Finding a target elastic constant C44 within crystals that contain magnesium

Which of 15 crystals that contain magnesium has an elastic constant C44 of 48 GPa, within 2 GPa? Candidates are calculated one by one with PBEsol in VASP 6.6.1. Known from earlier calculations, the formation energy values of the candidates are as follows.

\begin{tabular}{lrr}
\hline
candidate & structure & formation energy (eV/atom) \\
\hline
CaMgS2 & R-3m & -1.8253 \\
MgZnBeTe3 & P3m1 & -0.4656 \\
CaMgGe & half-Heusler & -0.5125 \\
MgZn2Te2Se & I-4m2 & -0.5882 \\
MgZnO2 & I4\_1/amd & -2.1106 \\
MgAlInO4 & R3m & -2.5014 \\
MgTiNi2Bi2 & R3m & -0.3071 \\
SrMgSe2 & P4/mmm & -1.5163 \\
MgHg2Te2S & P3m1 & -0.3914 \\
Mg2TeS & R3m & -1.0555 \\
CsMg4As2P & P4/mmm & -0.6557 \\
Mg2GeO4 & P-3m1 & -2.3875 \\
Li2MgPb & Heusler & -0.2919 \\
MgCO3 & R-3c & -2.1442 \\
MgZn2Se3 & P-3m1 & -0.6751 \\
\hline
\end{tabular}

In earlier results on crystals that contain magnesium, formation energies and elastic constants C44 mostly move in opposite directions: a higher formation energy, a lower elastic constant C44. That guides the choice.

First up: Mg2TeS. Result: 11 GPa.

The last result is below the target, so the search moves to a lower formation energy. MgCO3, with -2.1442 eV/atom, gives 56 GPa.

A straight line through the last two results puts the target at a formation energy of about -1.9507 eV/atom. Closest among those left is CaMgS2 (-1.8253 eV/atom), which gives 47 GPa.

Done in three runs: this crystal is the one that was looked for.